### Finding the biaxial strain in the (001) plane that gives AlBN2 (P-4m2) the band gap we want

For AlBN2 (P-4m2), we look for the biaxial strain in the (001) plane that brings the band gap to 2.71 eV, within 0.02 eV. Each run uses LDA in SIESTA. We can only run calculations at 0, +1.5, +3 and +4.5 %, so those are the settings we have to work with.

At 0 %, our first calculation gives 3.00 eV. Starting at an end of the range, we get a value that is too high. That leaves one direction to search in. +1.5 % comes next and gives 2.89 eV. A straight line through our last two results says about +4.0 %. We pick +4.5 %, the setting nearest to it, and get 2.66 eV. The target falls between what we get at +1.5 % and at +4.5 %. We try +3 %, in between, and it gives 2.78 eV. No setting does the job. The neighbours +3 % and +4.5 % bracket 2.71 eV, but both miss the tolerance. Of the two, +4.5 % gets nearest, with 2.66 eV. Interpolating linearly between them, we would hit 2.71 eV at about +3.9 %.